The question here is at which thickness of a film with (11-20) faces the mean nearest-neighbour distance of NiPt (R-3m) reaches 2.6058 Å, within 0.0006 Å. We answer it with calculations using PET-OMat-S in UPET 0.3.1. Calculations are available only at the following settings: 5.3, 6.7, 8 and 9.3 Å.

The search begins with a run at 8 Å. The result is 2.6045 Å. This value is too low. With only one run we cannot tell in which direction to move, so we try 6.7 Å next and get 2.6009 Å.

The value moved in the wrong direction. A run on the other side, at 9.3 Å, gives 2.6059 Å. Since this is within the tolerance, the search is complete.